Identifying a crystal with a given formation energy among crystals of space group Pm

Which of 11 crystals of space group Pm has a formation energy of 0.17 eV/atom, within 0.03 eV/atom? The formation energy is calculated for one candidate at a time with rev-vdW-DF2 in VASP 6.6.1.

The table below lists the volume per atom of the candidates, as obtained in earlier calculations.

| candidate | volume per atom (Å³) |
|---|---|
| MnGe3Se3S | 21.42 |
| GeSn2Pb | 34.42 |
| W3MoTe6Se2 | 24.52 |
| ReMo3Se3S5 | 18.75 |
| Ti2TeSe2S | 22.73 |
| Ge5Sn3TeSe7 | 25.60 |
| HfPtTe2S2 | 24.02 |
| WMo3Te7S | 24.75 |
| Mg2ZnCu3O6 | 10.01 |
| WMo3Te2S6 | 19.87 |
| Ti2Te3Se3 | 24.14 |

Earlier results for crystals of space group Pm show a tendency for the formation energy to be higher when the volume per atom is larger. This is used to guide the selection.

Starting with Ti2Te3Se3, we obtain a formation energy of -0.68 eV/atom.

This is too low, so a crystal with a larger volume per atom comes next: GeSn2Pb, whose volume per atom is 34.42 Å³. It gives 0.15 eV/atom.

The search thus ends with this crystal, which meets the target within the tolerance.